### Selecting from crystals of space group Pmmm that contain molybdenum for a required formation energy

This section describes a search over 10 crystals of space group Pmmm that contain molybdenum. The target is a formation energy of -0.11 eV/atom, with a tolerance of 0.01 eV/atom, and each formation energy is computed with r2SCAN in VASP, one candidate at a time.

From earlier calculations, the mean nearest-neighbour distance of each candidate is already known. The values are listed below.

| candidate | mean nearest-neighbour distance (Å) |
|---|---|
| Nb3Ru4Mo | 2.7023 |
| VNi4Mo | 2.4961 |
| AgPtW3Mo3 | 2.7973 |
| NbWMo6 | 2.7373 |
| TaW2Mo | 2.7597 |
| Ti2VMoSi4 | 2.5182 |
| HfTi2MoSi4 | 2.5849 |
| ZrMoSiGe | 2.6688 |
| TaNbAl12Mo2 | 2.6844 |
| Ti3MoSi4 | 2.5719 |

Earlier results for crystals of space group Pmmm that contain molybdenum show that those with a larger mean nearest-neighbour distance mostly also have a higher formation energy. We used this to guide the choice of candidates.

Our first candidate, ZrMoSiGe, gives a formation energy of -0.20 eV/atom. The result is below the target. We therefore pick Nb3Ru4Mo, whose mean nearest-neighbour distance is larger at 2.7023 Å, and obtain -0.12 eV/atom. That matches the target of -0.11 eV/atom, and the search stops after two runs.